This report covers a search among 12 crystals that contain sulfur for a maximum zone-centre phonon frequency without LO shift of 227.3 cm⁻¹ within 10.0 cm⁻¹. Each candidate is calculated separately with r2SCAN in the unnamed plane-wave code.

Table of mean nearest-neighbour distances for all candidates, taken from earlier calculations:

| candidate | structure | mean nearest-neighbour distance (Å) |
|---|---|---|
| ScTlS2 | P6_3/mmc | 2.75 |
| Ba3SeS2 | P-3m1 | 3.24 |
| In2S3 | C2/m | 2.49 |
| Zn3CdS4 | Pmm2 | 2.36 |
| AlCu2BS4 | I-4 | 2.07 |
| ThNaCuS3 | Cmcm | 2.51 |
| LiAlS2 | P6_3/mmc | 2.30 |
| BeCd2Se2S | I-4m2 | 2.42 |
| ZrS2 | P4_2/nmc | 2.54 |
| AlWS4 | Cmmm | 2.35 |
| ThS2 | Pnma | 2.85 |
| Zn3Hg3Se2S4 | P3m1 | 2.44 |

For crystals that contain sulfur, earlier results link a larger mean nearest-neighbour distance to a mostly lower maximum zone-centre phonon frequency without LO shift. The next candidate is chosen on that basis.

First candidate: AlWS4. Calculated maximum zone-centre phonon frequency without LO shift: 442.2 cm⁻¹. The result is too high. ThS2, with a larger mean nearest-neighbour distance (2.85 Å), follows and gives 333.8 cm⁻¹. Since the result is above target, Ba3SeS2 is chosen for its larger mean nearest-neighbour distance of 3.24 Å. It gives 230.9 cm⁻¹. This is the crystal that was looked for, and the search ends.